The task is to find the strain along [1-100] under uniaxial stress that brings the Fermi velocity of ZrMoN2 (R-3m) to 4.07 ×10⁵ m/s within 0.05 ×10⁵ m/s. I use PBE in VASP 6.6.1 for each run. I can only carry out calculations at 0, +1.5, +3 and +4.5 % and at no other setting.

Starting at 0 %, I get 4.75 ×10⁵ m/s. Starting from the extreme setting gave a value that is too high, so I move inward to +1.5 %. The result is 4.47 ×10⁵ m/s. The straight line through the last two runs crosses the target at about +3.6 %. I therefore calculate at +3 %, the nearest setting, which yields 4.07 ×10⁵ m/s. This is within the tolerance, so the search ends here after three runs.